For Hg3Te2Se (I-4m2), the pressure that gives a lattice parameter a of 4.4839 Å, within 0.0060 Å, is sought with PBEsol calculations in Quantum ESPRESSO 7.5. The search is limited to runs at 0, 2, 4 and 6 GPa.

A first calculation at 6 GPa yields 4.4103 Å.

The value so far is too low. Since pressure usually shortens the lattice parameters, the next run uses 4 GPa, which gives 4.4408 Å.

On a straight line through the last two points, the target lies at about 1.2 GPa. A run at the nearest setting, 2 GPa, gives 4.4837 Å.

That meets the target of 4.4839 Å within tolerance. The search stops here, after three runs.